## Searching films with (010) faces for a given ionisation energy

The task is to pick, from 16 films with (010) faces, a crystal whose ionisation energy is 5.704 eV, within 0.100 eV. The ionisation energy is computed with r2SCAN in VASP 6.6.1, one candidate after another. For each candidate we already have the band gap from earlier calculations:

| candidate | crystal structure | film | band gap (eV) |
|---|---|---|---|
| SiGeO4(010) | Cmmm | 9.2 Å | 2.711 |
| KCSN(010) | Pbcm | 9.9 Å | 4.741 |
| Zn5TeSeS3(010) | Imm2 | 7.9 Å | 1.954 |
| Ga2In2SbAs3(010) | Cm | 6.3 Å | 0.497 |
| Tl3AsSe2S(010) | Cm | 14.4 Å | 1.341 |
| Mg2Zn2CdTe5(010) | Imm2 | 8.9 Å | 2.387 |
| ZrGeO4(010) | Cmmm | 6.7 Å | 2.367 |
| MgSiN2(010) | Pna2_1 | 9.7 Å | 3.470 |
| Ga4Sb3As(010) | Cm | 4.3 Å | 1.303 |
| ZnCdO2(010) | Cm | 8.5 Å | 1.097 |
| Zr2HfTiO8(010) | Cmmm | 6.8 Å | 3.870 |
| GaIn2Sb3(010) | Imm2 | 20.3 Å | 0.455 |
| Nb2O5(010) | Pmmn | 13.0 Å | 1.720 |
| CaF2(010) | Pmc2_1 | 4.2 Å | 6.584 |
| TaNbO5(010) | P2_1/m | 3.8 Å | 3.187 |
| CsBaI3(010) | Pnma | 10.5 Å | 4.182 |

Among films with (010) faces, the earlier results show a trend: a larger band gap mostly comes with a higher ionisation energy. This tells us where to look.

The first candidate, Tl3AsSe2S(010), gives 4.785 eV.

That is too low, so the next candidate should have a larger band gap: Mg2Zn2CdTe5(010), with 2.387 eV. It gives 5.706 eV.

That is within tolerance, so this crystal is the answer to the search.